### Target volume per atom for SnO2 (rutile) and the biaxial strain in the (001) plane that gets there

Runs with PBE in VASP 6.6.1 are used to pin down the biaxial strain in the (001) plane at which the volume per atom of SnO2 (rutile) equals 12.30 Å³, to within 0.02 Å³. For reference, the available settings are -3, -2, -1 and 0 %, and no others.

First run at 0 %: 12.62 Å³. Because stretching a crystal usually gives it more volume, and the current value is too high, -1 % is the setting to try next. It gives 12.45 Å³. Drawing a straight line through the last two points puts the target near -1.9 %. We run the nearest available setting, -2 %, and get 12.29 Å³. That is near enough to 12.30 Å³. Search finished after three runs.